The question was at which pressure the band gap of AlB3N4 (Imm2) would reach 1.80 eV, within 0.02 eV. Calculations with LDA in Quantum ESPRESSO were used to answer it. Before these calculations, the structures had been relaxed with a different method, r2SCAN+D3(BJ). Calculations could be performed at 0, 1.5, 3 and 4.5 GPa, and at these settings alone.

The value obtained in the first run, at 0 GPa, was 2.25 eV. The first run used the extreme setting at one end of the available range, and its value was already too high. Only settings on one side of it could therefore bring the value down, and the next run used 1.5 GPa, which gave 2.07 eV. The value had moved the right way but not far enough. The next run was made further along, at 3 GPa, and gave 1.92 eV. A straight line through the last two runs reached the target at about 4.2 GPa. The nearest available setting was 4.5 GPa, which gave 1.80 eV. The result was therefore close enough to the target of 1.80 eV, and no further runs were made.

The complete record of runs, in the order in which they were made, is given in the following table.

```
pressure (GPa)  band gap (eV)
0                        2.25
1.5                      2.07
3                        1.92
4.5                      1.80
```